Identification of a crystal with a specified density of states near the Fermi level among films with (311) faces

Among 8 films with (311) faces, a crystal is sought whose density of states near the Fermi level is 1.063 states/eV per atom, to within 0.040 states/eV per atom. For this purpose the density of states near the Fermi level is calculated candidate by candidate with r2SCAN using the unnamed code. Values of the mean nearest-neighbour distance are available from earlier calculations for all candidates and are summarised in the following table.

| candidate | crystal structure | film | mean nearest-neighbour distance (Å) |
|---|---|---|---|
| Ni9Si16Sn2(311) | – | 15 Å, Sn at the surface | 2.292 |
| Ir(311) | fcc | 13.9 Å | 2.642 |
| Ni9Si16Ge2(311) | – | 15 Å, Ge at the surface | 2.290 |
| NiSi2(311) | fluorite | 19.5 Å | 2.296 |
| Pd(311) | fcc | 3.5 Å | 2.682 |
| Al2Ni9Si16(311) | – | 15 Å, Al at the surface | 2.284 |
| Ag(311) | fcc | 12.2 Å | 2.848 |
| Pt(311) | fcc | 5.9 Å | 2.542 |

The choice is guided by a trend seen in earlier results for films with (311) faces: among them, a larger mean nearest-neighbour distance mostly goes with a higher density of states near the Fermi level.

The first candidate is NiSi2(311), for which a density of states near the Fermi level of 0.231 states/eV per atom is obtained.

Since the value falls short of the target, a candidate with a larger mean nearest-neighbour distance is chosen, namely Ir(311) (2.642 Å). The calculation yields 1.075 states/eV per atom.

The result lies within the tolerance of the target, so this is the crystal that was looked for, and the search is concluded after two runs.